Search over biaxial strain in the (001) plane for the wanted band gap of MgZr2O5 (Cmcm)

We want the biaxial strain in the (001) plane at which the band gap of MgZr2O5 (Cmcm) comes to 4.304 eV, give or take 0.010 eV, and we are finding it with PBE in CP2K 2026.2. The crystal structures were relaxed beforehand with PBEsol. The available settings are -1.5, -0.75, 0, +0.75 and +1.5 %, and nothing in between can be run.

First up is the run at 0 %, which gives 4.420 eV. That is too high, and one run doesn't tell us which way to go, so we tried +1.5 % next. It gives 4.300 eV. That is within the tolerance, so the search ends here after two runs.